# Matching a target density within a set of crystals that contain nitrogen

We search 13 crystals that contain nitrogen for a density of 6.44 g/cm³, within 0.20 g/cm³, and calculate the density for one candidate at a time with PBE in GPAW. The table below lists the known mean atomic mass of each candidate.

| candidate | mean atomic mass (u) |
|---|---|
| CdSiN2 (P3m1) | 42.1 |
| Ca3AsN (Pm-3m) | 41.8 |
| YScN2 (P4/mmm) | 40.5 |
| ScZr3N4 (Pm-3m) | 46.8 |
| Al2In4Sb3N3 (Cm) | 76.7 |
| Zr2HfTaN4 (P3m1) | 74.7 |
| Zr5HfN6 (C2/m) | 59.9 |
| Mg4SiGe3N8 (P1) | 28.5 |
| TiNb2MoN4 (P-3m1) | 48.2 |
| ScV2BrN2 (P-6m2) | 42.5 |
| YIn2N3 (Immm) | 60.1 |
| Na4IN (P-6m2) | 38.8 |
| Mn3AgN (P-4m2) | 57.3 |

Earlier results show a trend for crystals that contain nitrogen. When their mean atomic mass is higher, their density is mostly higher as well, so I let this guide the choice. The first candidate is ScV2BrN2, and its density is 5.34 g/cm³. Because the result is too low, we move to a higher mean atomic mass and choose TiNb2MoN4 (48.2 u). Its result is 7.70 g/cm³. A straight line through the last two results places the target at a mean atomic mass of about 45.2 u. Of the remaining candidates, ScZr3N4 comes closest (46.8 u), and it gives 6.55 g/cm³. The result falls within the tolerance, so this is the crystal the search is after.